**Finding the strain along [0001] under uniaxial stress that gives ZrTiPb2O6 (R3m) the wanted minimum direct gap**

For ZrTiPb2O6 (R3m), the strain along [0001] under uniaxial stress is varied until the minimum direct gap is 2.591 eV within 0.009 eV. Each run is a PBEsol calculation in VASP 6.6.1. Runs are possible only at -3, -2, -1 and 0 %.

A first calculation at 0 % yields 2.708 eV. The first run used an extreme setting and gave a value that is too high, so only settings on one side remain. Next is −1 %, which gives 2.654 eV. Drawing a straight line through the last two results puts the target near −2.2 %. Next run at −2 %, the nearest available, gives 2.594 eV. This is within the tolerance, so the search ends.